The pressure that gives KZr2BiO6 (Pmm2) a chosen minimum direct gap

At which pressure does the minimum direct gap of KZr2BiO6 (Pmm2) reach 5.189 eV? A deviation of 0.020 eV is allowed. The runs use HSE06@PBE in GPAW. Before these calculations, the structures were relaxed. The method for that step was PBE. The settings at which a calculation may be performed are restricted to 0, 2.5, 5 and 10 GPa.

At 5 GPa, the first run yields 4.990 eV. This is too low. One run does not show which way to go. So the second run is at 0 GPa. It gives 4.800 eV. A linear estimate from the last two runs points to about 10.2 GPa. The run at 10 GPa is the nearest possible. Its value is 5.180 eV. The target is met within the tolerance. That ends the search after three runs.